Here we search for one setting. What strain along a shortest lattice vector under uniaxial stress brings the band gap of GeSb2Te3Se (single layer) to 0.561 eV? We accept any result within 0.008 eV. The runs use VASP with PBE. The available settings are -1, 0, +1 and +2 %. No values in between can be computed here.

We start at 0 %. The result is 0.634 eV. Too high. We need a second point to see which way the value moves. At +2 % it is 0.481 eV. A linear estimate from the last two runs puts the target near +1.0 %. We take the closest setting we have, +1 %. The result is 0.561 eV. This is within the tolerance, and the search ends. In total we made three runs.

The runs above are summarised below. Read the table from top to bottom to follow the order of work.

\begin{tabular}{lr}
\hline
strain (\%) & band gap (eV) \\
\hline
0 & 0.634 \\
2 & 0.481 \\
1 & 0.561 \\
\hline
\end{tabular}